A wanted band gap for InP (zinc blende) by adjusting the shear strain between [001] and [110]

The question is which shear strain between [001] and [110] gives InP (zinc blende) a band gap of 0.44 eV, with a tolerance of 0.01 eV. vdW-DF-cx calculations in SIESTA settle it. Runs are restricted to 0, +1.8, +3.6 and +5.4 %, and the search is confined to these settings.

The search begins at +3.6 %, with a result of 0.40 eV.

That lies below the target. To find the direction, a second run is made at +5.4 %, and it gives 0.33 eV.

The last two runs, joined by a straight line, point to about +2.6 %. At +1.8 %, the nearest available setting, the result is 0.47 eV.

The search ends without a match. The target of 0.44 eV lies between the results for +1.8 % and +3.6 %, which are adjacent settings, yet both miss the tolerance. Of the two, +1.8 % comes closest with 0.47 eV. Linear interpolation puts the target near +2.6 %.